Among 14 crystals of space group R3m, we look for one whose formation energy is −1.84 eV/atom, to within 0.07 eV/atom. Each candidate is calculated in turn with PBEsol, using SIESTA. The table below gives the mean atomic mass of each candidate, which is known beforehand.

```
candidate	mean atomic mass (u)
Si3Ge6Sn5	79.54
BeGeSb2	81.29
AlAuO2	63.99
Ga2Sb3As2P3	74.75
Zn4HgS5	62.24
AlCuO2	30.63
AlTlAsP	84.31
MnCdTe2	105.64
KLaAsCl	72.09
Zr3HfC3N	62.78
AlAgO2	41.71
MgZn3O4	35.56
Lu2GaPt8Sb	175.17
B5Sb4As	61.60
```

For crystals of space group R3m, previous results indicate that the mean atomic mass and the formation energy tend to rise together, those with a higher mean atomic mass mostly having a higher formation energy. We use this to pick candidates.

Starting with MnCdTe2, we find a formation energy of −0.07 eV/atom. To bring the value down, we move to a lower mean atomic mass and take MgZn3O4, at 35.56 u. The calculation gives −1.80 eV/atom. This crystal satisfies the search, which ends here after two runs.